Finding the strain along [010] under uniaxial stress at which HfTi3O8 (Immm) reaches a target density

We determine at what strain along [010] under uniaxial stress the density of HfTi3O8 (Immm) comes to 5.51 g/cm³ within a tolerance of 0.01 g/cm³. The calculations are carried out with PBE in Quantum ESPRESSO 7.5. The setup permits computations at -1, 0, +1 and +2 %, and no further settings are included in the series.

At +2 %, the starting point of the search, the result is 5.47 g/cm³. As the current result is too low and stretching a crystal usually lowers its density, the search continues on the side this indicates, with 0 %. That run gives 5.56 g/cm³. The linear estimate from the last two runs places the target at roughly +1.1 %, so the next run is made at +1 %, the nearest setting available. It gives 5.51 g/cm³. That is close enough to the target, so the search stops at this point, having taken three runs.